This section describes a search among 10 crystals that contain sulfur for a band gap of 3.1 eV, with a tolerance of 0.1 eV. Calculations are performed with r2SCAN+rVV10 in the unnamed plane-wave code, one candidate at a time.

Before the search, the mean atomic mass of each candidate is already available, as shown in the following table.

```
candidate,structure,mean atomic mass (u)
PbS,zinc blende,119.63
HfS3,P2_1/m,68.67
BeS,zinc blende,20.54
WS2,2H-MoS2 type,82.65
SiS2,Ibam,30.74
Li2S,antifluorite,15.31
ZrS3,P2_1/m,46.85
MoS2,P-6m2,53.36
ZnS,P3m1,48.72
MnS,F-43m,43.50
```

Earlier results for crystals that contain sulfur show that those with a higher mean atomic mass mostly have a smaller band gap. This is used to guide the choice of candidates.

For Li2S, the first candidate, the calculated band gap is 3.8 eV. The last result exceeds the target. A candidate with a higher mean atomic mass is therefore calculated: SiS2 (30.74 u), which yields 3.1 eV. This crystal is therefore accepted as the one looked for, and the search is concluded.